## Control of the effective hole mass of LiNbO3 (R3c) by biaxial strain in the (0001) plane

At which biaxial strain in the (0001) plane does the effective hole mass of LiNbO3 (R3c) reach 2.272 mₑ, within 0.020 mₑ? We answer this with PBE calculations in SIESTA 5.4.2. Calculations are available only at -1.5, -0.75, 0, +0.75 and +1.5 %.

At +0.75 %, the result is 2.161 mₑ. Since the result is too low and a single run fixes no direction, −0.75 % is tried next and gives 1.950 mₑ. Linear estimation puts the target at about +1.54 %. The nearest setting available is +1.5 %, giving 2.263 mₑ. With this result within tolerance, the search for 2.272 mₑ ends.